Goal: find the biaxial strain in the (001) plane at which the band gap of SnO2 (rutile) reaches 2.65 eV, within 0.01 eV. Calculations with HSE03 in VASP are used to answer this. The geometries used here come from an earlier relaxation with PBEsol. We can run at -1.5, -1, -0.5 and 0 %, with nothing in between.

The search starts at 0 %, which gives 2.49 eV.

Since the opening run already used the extreme setting and fell short, the search can only move one way from here. Running -1 % next: 2.60 eV.

The target should fall at about -1.45 %, going by a straight line through the last two runs. -1.5 % is the nearest available choice and gives 2.65 eV.

Close enough to 2.65 eV. Done after three runs.